For CoWP (Pnma), the biaxial strain in the (001) plane is sought at which the mean nearest-neighbour distance comes to 2.255 Å, with a tolerance of 0.001 Å. Each run is a PBE calculation in VASP. Calculations are available only at -0.5, 0, +0.5 and +1 %.

Beginning at -0.5 %, the calculation returns 2.248 Å.

So far the value is too low. It is known that stretching a crystal usually moves its atoms apart. The next run accordingly used +0.5 % and obtained 2.255 Å. This meets the target 2.255 Å within the tolerance, and no further run is needed.